This search looks for the biaxial strain in the (010) plane at which the volume per atom of NiRuGe2 (P2_1) equals 13.54 Å³, to within 0.01 Å³. All runs are done with PET-MAD-S 1.6 in UPET. Runs can only be done at 0, +0.5, +1 and +1.5 %.

The first run, at +1.5 %, gives 13.62 Å³.

The current result is too high, and stretching a crystal usually gives it more volume. The search therefore continues with +1 %, which gives 13.55 Å³.

That meets the target within the tolerance, so the search finishes with two runs.